Tuning the mean nearest-neighbour distance of Cd2Sn2TeS3 (Pmmm) by pressure

I need the pressure at which Cd2Sn2TeS3 (Pmmm) has a mean nearest-neighbour distance of 2.7650 Å, with a tolerance of 0.0020 Å. To find it I ran WC calculations in SIESTA at several settings. The settings open to me are 0, 1, 2, 3 and 4 GPa. Nothing in between can be run.

Starting point: 0 GPa, with a result of 2.8138 Å. The value so far is too high. Since pressure usually brings the atoms closer together, I moved to 2 GPa, which gave 2.7882 Å.

A straight line through the last two runs reaches the target at about 3.8 GPa. The nearest available setting is 4 GPa, which gives 2.7653 Å. That is within tolerance, so I stopped there.